**A target surface energy among films with (11-20) faces**

The aim is to find, among 11 films with (11-20) faces, one with a surface energy of 0.531 J/m², within 0.100 J/m². Candidates are calculated one by one with r2SCAN in the unnamed code. Each candidate's mean nearest-neighbour distance is already known from earlier calculations, as listed below.

```
candidate           crystal structure   film  mean nearest-neighbour distance (Å)
Pb5Te3Se2(11-20)                 R-3m  6.7 Å                                2.904
NiS(11-20)                        R3m  4.7 Å                                2.206
Al3Ni2(11-20)                   P-3m1  4.0 Å                                2.400
SrBi2O6(11-20)                  P-31m  5.6 Å                                2.077
SiC(11-20)                        R3m  6.2 Å                                1.731
Ga2In3As3P2(11-20)                R3m  4.1 Å                                2.424
ScInCdO4(11-20)                   R3m  7.0 Å                                2.073
TiMoC2(11-20)                   P-6m2  3.6 Å                                1.987
Mg2ZnO3(11-20)                  P-3m1  9.0 Å                                2.027
TiNbCN(11-20)                     R3m  7.7 Å                                2.064
GaAlAs2(11-20)                   P3m1  8.0 Å                                2.420
```

For films with (11-20) faces, earlier results link a larger mean nearest-neighbour distance to a lower surface energy in most cases, which helps pick the next candidate.

The search starts with ScInCdO4(11-20), which gives 1.111 J/m². Since the value is too high, NiS(11-20) is tried next for its larger mean nearest-neighbour distance of 2.206 Å. It gives 0.766 J/m². By a straight line through the two latest results, the target lies near a mean nearest-neighbour distance of 2.297 Å. Al3Ni2(11-20), at 2.400 Å, is nearest and gives 1.873 J/m². The result for Al3Ni2(11-20) moved away from the target, against the rule of thumb. So the mean nearest-neighbour distance is not all that counts. The search continues. Since the value is too high, Pb5Te3Se2(11-20) is tried next for its larger mean nearest-neighbour distance of 2.904 Å. It gives 0.467 J/m². This is the crystal that was looked for, so the search ends.